For MnCdSe2 (R-3m), we look for the biaxial strain in the (0001) plane at which the volume per atom comes to 20.905 Å³, allowing a deviation of 0.050 Å³. Each run uses PBEsol in VASP. Calculations are available only at the following settings: -2.4, -1.2, 0, +1.2 and +2.4 %.

A first calculation at 0 % returns 20.644 Å³. Physics tells us that stretching a crystal usually gives it more volume. With the current value too low, the search moves to +1.2 %, which gives 20.892 Å³. With this result inside the tolerance, the search ends after two runs.